A crystal with a band gap of 0.600 eV, within 0.100 eV, was sought among 11 crystals that contain tin. The band gap was calculated for one candidate after another with PBE+rVV10L in VASP 6.6.1. The calculations were done on structures that had previously been relaxed with PBE. The candidates are listed below together with their mean atomic mass, known from before.

| candidate | structure | mean atomic mass (u) |
|---|---|---|
| SnS | Pnma | 75.4 |
| SiSnC2 | P-4m2 | 42.7 |
| Mg4SiSn3P8 | P3m1 | 45.6 |
| HfSnO4 | P2/c | 60.2 |
| SnC | zinc blende | 65.4 |
| LaRu3Sn2 | P6/mmm | 113.3 |
| Si3SnC4 | P-43m | 31.4 |
| Fe4Si3Sn | R3 | 53.3 |
| CuAuSn8 | C222 | 121.0 |
| Si3SnO8 | Fmm2 | 27.6 |
| MgCu2SnS4 | P-3m1 | 49.8 |

The candidates were chosen with the help of earlier results for crystals that contain tin, in which a higher mean atomic mass mostly goes together with a smaller band gap. A value of 0.000 eV was obtained for LaRu3Sn2, the first candidate. Too low a result was obtained, and the next candidate, SnC, was picked for its lower mean atomic mass of 65.4 u. Its result is 0.621 eV. The target of 0.600 eV is met within the tolerance, so this crystal is the one that was sought.